This section searches 14 crystals with the zinc-blende structure for one with a lattice parameter a of 3.6539 Å. A deviation of 0.0900 Å is allowed. Each candidate is calculated separately with RPBE+D4 in VASP 6.6.1.

The mean atomic mass is already known for every candidate. It is listed in the table below.

```
candidate  mean atomic mass (u)
SiC                       20.05
BAs                       42.87
HgTe                     164.09
MnS                       43.50
GaN                       41.87
CuI                       95.22
AlN                       20.49
AuW                      190.41
BN                        12.41
CdTe                     120.00
BP                        20.89
GaF                       44.36
GaP                       50.35
ZnS                       48.72
```

The choice of candidate follows earlier results. For crystals with the zinc-blende structure, the mean atomic mass and the lattice parameter a mostly rise together.

I started with HgTe. The calculation gives 6.5463 Å. The value lies above the target. A crystal with a lower mean atomic mass is therefore next. This is BN, at 12.41 u. The result is 3.5956 Å. The target of 3.6539 Å is met within the tolerance. The search over crystals took two runs.